Search for the biaxial strain in the (001) plane at which SrCu2O2 (I4_1/amd) reaches a set density

At which biaxial strain in the (001) plane does the density of SrCu2O2 (I4_1/amd) come to 5.34 g/cm³, within 0.01 g/cm³? I settle this with PBE calculations in VASP. I can run the calculations only at the following settings: -1.6, -0.8, 0, +0.8 and +1.6 %.

I begin with a run at 0 % and obtain 5.39 g/cm³.

The result so far is too high. Since stretching a crystal usually lowers its density, I move to +0.8 %, which gives 5.34 g/cm³.

The result lies within the tolerance. I end the search after two runs.